One candidate at a time, PBE runs in the unnamed plane-wave code look for a crystal among 10 crystals of three elements with a density of 6.1 g/cm³, within 0.2 g/cm³. Below, the mean atomic mass of each candidate, known in advance.

| candidate | mean atomic mass (u) |
|---|---|
| IrRuSi3 (P4/mmm) | 75.51 |
| Sn4SeS3 (Cm) | 81.25 |
| Hf2SnTe6 (P-31m) | 137.92 |
| In2Te2O (Cmc2_1) | 100.17 |
| Zn3Se2S (P3m1) | 64.36 |
| RbSi3Ge3 (Pm-3n) | 55.37 |
| K4CuPb (P-43m) | 71.19 |
| Li3HSe (Pm-3m) | 20.16 |
| TiTl2Te3 (P-3m1) | 139.90 |
| Mg3Cd2Te3 (P4/mmm) | 85.07 |

The choice is guided by earlier results for crystals of three elements: a higher mean atomic mass has mostly come with a higher density.

First up is TiTl2Te3, at 7.3 g/cm³. The result is too high. Next comes In2Te2O, whose mean atomic mass is lower (100.17 u). It gives 4.9 g/cm³. The result is too low. Next comes Hf2SnTe6, whose mean atomic mass is higher (137.92 u). It gives 6.9 g/cm³. Search closed without a match. The results so far and the search rule place the wanted crystal at a mean atomic mass between 100.17 u and 137.92 u, but none of the untried candidates falls in that range. The closest result was that of Hf2SnTe6, at 6.9 g/cm³.